## LaScO3 (R-3c): adjusting pressure to reach a required density

At which pressure does the density of LaScO3 (R-3c) reach 5.936 g/cm³, within 0.010 g/cm³? This is answered by calculations with SCAN in VASP 6.6.1. Only the settings 0, 2, 4 and 6 GPa can be computed.

The search starts at 0 GPa. The result there is 5.795 g/cm³. The current value is too low, and pressure raises the density. Accordingly, 2 GPa is chosen next. It gives 5.864 g/cm³.

A linear estimate gives about 4.1 GPa. The next run uses the nearest available setting, 4 GPa, and yields 5.930 g/cm³. The result lies within the tolerance of the target value, and the search stops after three runs.